The aim is to find the biaxial strain in the (010) plane at which Ga3InO6 (Cm) has a volume per atom of 12.49 Å³, within 0.01 Å³. The runs were made with PET-OMat-S in UPET 0.3.1. Runs are possible at -0.5, 0, +0.5 and +1 %, and not at any setting in between.

The result of the first run, at 0 %, is 12.31 Å³.

Here the value is too low, and stretching a crystal usually gives it more volume. This points to +1 % as the next setting, which yields 12.49 Å³. This is within the tolerance of the target, so the search ends after two runs.